The task is to find the biaxial strain in the (0001) plane at which Zr2PtS6 (P-31m) has a volume per atom of 22.77 Å³, to within 0.04 Å³, using calculations with HSE06+D3 in VASP 6.6.1. The set of possible settings is fixed: runs can be made at -1, 0, +1 and +2 %, but not at any other value.

A first run at 0 % gives a value of 22.21 Å³. Since the value is too low and stretching a crystal usually gives it more volume, there is no need to test settings on the other side. The next run, at +1 %, produces 22.52 Å³.

A linear estimate from the last two runs puts the target at roughly +1.8 %. The nearest setting available is +2 %, which gives 22.79 Å³. That is close enough to the target of 22.77 Å³, and the search stops after three runs.